Using PBE in VASP 6.6.1, we determined the biaxial strain in the (0001) plane required for the volume per atom of EuAg5 (P6/mmm) to equal 21.783 Å³ within 0.030 Å³. Runs are available at -1, -0.5, 0, +0.5 and +1 % and at no other settings.

The search started at -0.5 %, where the value obtained was 21.663 Å³. The next setting, 0 %, was selected on physical grounds: the value so far was too low, and stretching a crystal usually gives it more volume. This run gave 21.790 Å³. With this value inside the tolerance, the search was concluded.